Target: a density of states near the Fermi level of 1.289 states/eV per atom ± 0.030 states/eV per atom, sought among 12 elemental crystals. Each candidate is a separate PBE+D4 calculation in VASP.

Previous calculations supply the volume per atom of each candidate, shown in the table that follows.

```
candidate    volume per atom (Å³)
In (I4/mmm)                 26.08
K (bcc)                     70.47
Se (Pm-3m)                  21.77
Cs (bcc)                   111.53
Sr (bcc)                    51.82
S (Pm-3m)                   16.48
Rb (bcc)                    86.65
Ca (I4/mmm)                 40.55
Au (fcc)                    17.29
Ca (fcc)                    41.56
S (R-3m)                    16.46
Na (bcc)                    36.32
```

Earlier results for elemental crystals show that those with a larger volume per atom mostly have a higher density of states near the Fermi level, and this guided the choice of candidates. The first candidate is Rb, with a density of states near the Fermi level of 0.888 states/eV per atom. The value is below the target, so Cs is chosen for its larger volume per atom of 111.53 Å³. Its result is 1.277 states/eV per atom. As this is close enough to the target of 1.289 states/eV per atom, no further crystals were examined.